Using LDA in VASP, I looked for the strain along [0001] under uniaxial stress at which the maximum zone-centre phonon frequency without LO shift of BaMg2Bi2 (P-3m1) equals 223.2 cm⁻¹ to within 0.4 cm⁻¹. Only the following settings could be computed: -1.2, 0, +1.2 and +2.4 %.

At 0 %, the result is 229.0 cm⁻¹. Too high, but a single run does not show which way the value moves. A second run at -1.2 % gives 231.3 cm⁻¹. Fitting a straight line to the last two runs points to about +3.0 %. The nearest setting, +2.4 %, gives 223.2 cm⁻¹. Since this is within the tolerance, there was no need for another run.